## Crystals that contain caesium screened for band gap

The question is which of 12 crystals that contain caesium has a band gap of 6.3 eV, within 0.2 eV. I calculated the band gap for one candidate at a time, with PBEsol in VASP.

This table lists the known mean atomic mass of every candidate.

```
candidate       structure  mean atomic mass (u)
Cs3P2BrCl8           C2/m                 58.87
CsTlF3              Fm-3m                 78.86
CsRbSI3Br3            R3m                 96.76
Cs3GaO3              C2/m                 73.78
CsRbPb2F6          P4/mmm                 74.68
CsK3Ag4O4            Imm2                 62.14
CsCrBr3              C2/m                 84.92
Cs2LiGaF6           P-3m1                 45.65
Cs3RbLi2In2F12        R3m                 47.78
CsNb2BiO7          P4/mmm                 58.15
CsW2O6              Fd-3m                 66.29
Cs4CuRhC4           P-3m1                 74.61
```

Earlier results tell us something about crystals that contain caesium. When the mean atomic mass is higher, the band gap is mostly smaller. I relied on that.

CsW2O6 came first. Its band gap is 0.0 eV. That is too low. So the next candidate has a lower mean atomic mass: Cs2LiGaF6, at 45.65 u. It gives 6.4 eV. So this is the crystal that meets 6.3 eV.